Among 12 crystals that contain hydrogen, we want one whose longitudinal speed of sound comes to 9.7 km/s, within 0.1 km/s. The calculations use PBE in the unnamed plane-wave code, one candidate at a time. Before we start, it helps to look at the mean nearest-neighbour distance of each candidate. These values come from earlier calculations:

| candidate | structure | mean nearest-neighbour distance (Å) |
|---|---|---|
| NaLiH4Cl2O2 | Cmcm | 1.48 |
| KNaH2S2 | Pm | 1.86 |
| LuHO2 | Pmn2_1 | 1.47 |
| InHO2 | Pmn2_1 | 1.45 |
| LaHS | P4/nmm | 2.65 |
| ScHF | half-Heusler | 2.21 |
| CrH2 | fluorite | 1.78 |
| YHO2 | Pmn2_1 | 1.49 |
| AlHO2 | Pmn2_1 | 1.37 |
| GaHO2 | Pmn2_1 | 1.40 |
| CrHO2 | Pnma | 1.40 |
| ScHO2 | Pnma | 1.46 |

Earlier results for crystals that contain hydrogen show that those with a larger mean nearest-neighbour distance mostly have a lower longitudinal speed of sound. We use this to guide our choice.

We begin with CrH2, and the result is 7.5 km/s. We are below the target, which points to a smaller mean nearest-neighbour distance. The next candidate is AlHO2, with a mean nearest-neighbour distance of 1.37 Å, and it gives 9.7 km/s. This crystal matches the target of 9.7 km/s, so we are done after two runs.